Here the question is at what pressure the mean nearest-neighbour distance of BaSrTi2O6 (Pm) comes to 2.068 Å within 0.001 Å, and it is answered by PBE calculations run in GPAW. Only the settings 0, 2, 4 and 6 GPa were accessible in the calculations.

The first run, at 0 GPa, gives 2.063 Å. Here the opening run sat at a limit of the range and came out too low. The search therefore turns to the remaining side, where 4 GPa gives 2.073 Å. The linear estimate based on the last two runs is about 2.0 GPa. Running at the nearest available setting, 2 GPa, yields 2.068 Å. That is close enough to 2.068 Å, and the search concludes after three runs.